Using SIESTA with vdW-DF-cx, we determined which pressure brings the density of ZrPCl (P-4m2) to 4.14 g/cm³, allowing a deviation of 0.01 g/cm³. Runs are available at 0, 0.5, 1 and 2 GPa and at no other settings.

A calculation at 0 GPa gives a value of 4.11 g/cm³.
The current value is too low. As pressure raises the density, the appropriate next setting is 0.5 GPa, and this yields 4.14 g/cm³.
This lies within the tolerance, and the search ends here.